Adjusting the pressure to set the density of AlCu2Ag (R3m)

To determine at which pressure the density of AlCu2Ag (R3m) comes to 8.14 g/cm³ (within 0.02 g/cm³), we performed a series of r2SCAN calculations with VASP. Runs can be carried out only at 0, 1.5, 3, 4.5 and 6 GPa, with no intermediate settings.

The first run, at 1.5 GPa, gives 8.05 g/cm³. With the current value too low, the choice of the next setting follows from the fact that pressure raises the density. Accordingly, 4.5 GPa is calculated next and yields 8.22 g/cm³. A straight line through the last two runs reaches the target at about 3.1 GPa. The nearest available setting is 3 GPa, which gives 8.14 g/cm³. This value is within the tolerance, so the search ends after three runs.